The task is to find which of 13 crystals of three elements has an effective hole mass of 2.348 mₑ, within 0.080 mₑ. The effective hole mass is calculated one candidate at a time with PW91 in FLEUR. For the crystal structures, a relaxation with another method, PBE, was done first. From earlier calculations, the minimum direct gap of each candidate is already known:

```
candidate                  minimum direct gap (eV)
YNbO4 (Cmmm)                                 2.442
CdPbF4 (P4/mmm)                              3.563
SiSn3O8 (R-3)                                1.060
CeAg2As2 (P-3m1)                             0.475
Sc5Al2N7 (R-3m)                              1.312
YGaO3 (R-3c)                                 3.719
Sc3C2I (P-3m1)                               0.654
LiAg3I4 (C2/m)                               1.289
InBN2 (P-4m2)                                0.689
LaLuO3 (cubic perovskite)                    1.589
Sr2TiO4 (I4/mmm)                             2.150
LiAgCl2 (Pmn2_1)                             2.382
Sc5In2N7 (R-3m)                              1.521
```

Earlier results for crystals of three elements show that those with a larger minimum direct gap mostly have a larger effective hole mass. That gives a sensible way to choose which candidate to try.

I started with CeAg2As2, which gives 0.875 mₑ. Since the value falls short, the next candidate is Sr2TiO4, whose minimum direct gap of 2.150 eV is larger. The result is 1.508 mₑ. The result is below the target. I therefore moved to a crystal with a larger minimum direct gap, namely CdPbF4 (3.563 eV), which gives 2.386 mₑ. This is close enough to the target of 2.348 mₑ, so the search ends here, after three runs.